Finding the biaxial strain in the (10-10) plane that gives Ti3Ta3Al2C4 (P3m1) a chosen strain normal to the plane

Task: find the biaxial strain in the (10-10) plane at which Ti3Ta3Al2C4 (P3m1) has a strain normal to the plane of -0.552 %, give or take 0.060 %. Each run uses PBEsol in SIESTA. Calculations can be run at -1, -0.5, +0.5 and +1 %, and at no other setting.

Run one, at +0.5 %, returns -0.273 %.
So far the value is too high. Since a crystal that is stretched in a plane usually gets thinner across it, the search moves to +1 %. The result is -0.537 %.
That lies within the tolerance. The search is complete after two runs.